## Matching a target ionisation energy within films that contain selenium

Target: an ionisation energy of 3.22 eV, within 0.08 eV, among 12 films that contain selenium. Candidates are computed in turn with r2SCAN+D3(BJ)-ATM in the unnamed plane-wave code. From earlier calculations, the candidates have the following mean nearest-neighbour distances:

| candidate | crystal structure | film | mean nearest-neighbour distance (Å) |
|---|---|---|---|
| Bi2SeO6(110) | Ccce | 8.0 Å | 1.8847 |
| Rb2Se(110) | antifluorite | 5.7 Å | 3.3468 |
| RuPSe(010) | P2_1/c | 11.8 Å | 2.3348 |
| Nb2Se3(010) | P2_1/m | 3.4 Å | 2.5162 |
| Na2Nb2SeO5(10-11) | – | 9 Å, Se at the surface | 2.0287 |
| AlCuSe2(110) | I-42d | 4.0 Å | 2.3363 |
| In2AgAsSe2(100) | I-4m2 | 4.3 Å | 2.5449 |
| Sr3Ca3Ti6Se4O14(100) | – | 8 Å, Se at the surface | 2.0863 |
| CuBSe2(110) | I-42d | 5.6 Å | 2.0835 |
| SrAlGaSe4(100) | P4/nbm | 11.5 Å | 2.5149 |
| Zr5Si5Se4O16(001) | – | 13 Å, Se at the surface | 1.8099 |
| InAgSe2(110) | I-42d | 8.6 Å | 2.5609 |

For films that contain selenium, earlier results suggest that the ionisation energy is mostly lower where the mean nearest-neighbour distance is larger, so the choice follows the mean nearest-neighbour distance.

The search starts with Zr5Si5Se4O16(001), which gives 4.99 eV. This is too high. The next candidate should have a larger mean nearest-neighbour distance. SrAlGaSe4(100), at 2.5149 Å, gives 6.29 eV. Against the rule of thumb, SrAlGaSe4(100) lands further from the target. The mean nearest-neighbour distance alone does not decide the result, and the search continues. To come down, the next choice is Rb2Se(110), whose mean nearest-neighbour distance of 3.3468 Å is larger. It gives 3.24 eV. This is the crystal that was wanted, and the search ends.